**The biaxial strain in the (100) plane at which Mg6ZnO7 (C2/m) reaches a target density**

At which biaxial strain in the (100) plane does the density of Mg6ZnO7 (C2/m) come to 4.028 g/cm³? We accept results within 0.005 g/cm³. The calculations use rigid-ion Morse in LAMMPS 22 Jul 2025. The runs are limited to -1, -0.5, 0, +0.5 and +1 %.

At 0 %, the first run gives 4.053 g/cm³. The value so far is too high. We know that stretching a crystal usually lowers its density. So the next run used +0.5 %. It gave 4.025 g/cm³. This is within the tolerance, and the search is finished. An interpolation between the runs puts the exact value of 4.028 g/cm³ at about +0.446 %.